Using PBE in VASP, we calculate the work function of 11 sheets that contain tungsten one by one until we find a work function of 4.04 eV within 0.06 eV. Previous calculations have already given the mean nearest-neighbour distance of all candidates, summarised below.

| candidate | mean nearest-neighbour distance (Å) |
|---|---|
| Nb2WMoS8 | 2.439 |
| WSeS | 2.460 |
| TaW2MoSe8 | 2.555 |
| VWSe4 | 2.521 |
| ZrWSe2S2 | 2.510 |
| TaWS4 | 2.436 |
| HfWSe2S2 | 2.509 |
| ReWMo2Te8 | 2.714 |
| ReWTe4 | 2.711 |
| HfWSe4 | 2.593 |
| V2WS6 | 2.364 |

Earlier results for sheets that contain tungsten show that those with a larger mean nearest-neighbour distance mostly have a smaller work function. We use this to decide which candidate to try next.

1. The first calculation, for TaW2MoSe8, gives 5.32 eV.
2. That is too high, so the next candidate has a larger mean nearest-neighbour distance: ReWMo2Te8, with 2.714 Å. It gives 4.06 eV.

This is the crystal that meets the target of 4.04 eV, so the search is complete.